Determination of the share of Sb replaced by As that yields a target volume per atom in Sb2Se3 (Pnma)

For Sb2Se3 (Pnma), the share of Sb replaced by As is sought at which the volume per atom comes to 26.65 Å³, with a tolerance of 0.10 Å³. The runs are r2SCAN+D3(BJ) calculations performed in VASP. Calculations can be carried out only at 0, 37.5, 62.5, 75 and 100 %.

At 100 %, the first calculation yields 24.69 Å³. The search began at an extreme of the available settings. The value obtained there was too low, which leaves only settings on one side. Of these, 75 % is taken next and gives 25.49 Å³. A straight line through the last two runs reaches the target at about 39 %. The nearest available setting, 37.5 %, gives 26.68 Å³. The target, 26.65 Å³, is thus reached within the tolerance after three runs.